For PtS (P4_2/mmc), the goal is a volume per atom of 19.00 Å³ within 0.03 Å³, and r2SCAN calculations in the unnamed code are used to find the biaxial strain in the (001) plane that achieves it. Runs were possible at -0.75, 0, +0.75 and +1.5 % and at no other settings, which limits the question to these points.

Starting at 0 %, the calculation returns 18.67 Å³. The value so far was too low. Because stretching a crystal usually gives it more volume, the next run used +0.75 %, which gave 18.84 Å³. A straight line through the last two runs reaches the target at about +1.46 %. The nearest available setting is +1.5 %, which gives 19.01 Å³. The result falls within the tolerance, which ends the search after three runs.